We searched for the biaxial strain in the (0001) plane at which W2Mo2Se5S3 (P3m1) had a volume per atom of 18.84 Å³, allowing a deviation of 0.04 Å³. All runs used PET-OMat-S+D3(BJ) in UPET. We could only run calculations at -1.5, -0.75, 0, +0.75 and +1.5 %, so we limited the search to these settings.

The first run, at 0 %, gave 18.93 Å³.

We were too high at this stage. Since stretching a crystal usually gives it more volume, we moved to -0.75 %, on the side that should correct this. That run gave 18.72 Å³.

The results for -0.75 % and 0 % lay on either side of the target of 18.84 Å³, but each was outside the tolerance. Because -0.75 % and 0 % were adjacent settings, the search stopped here. The nearest result came from 0 %, at 18.93 Å³. Interpolating linearly, we found that the target would be met at about -0.32 %.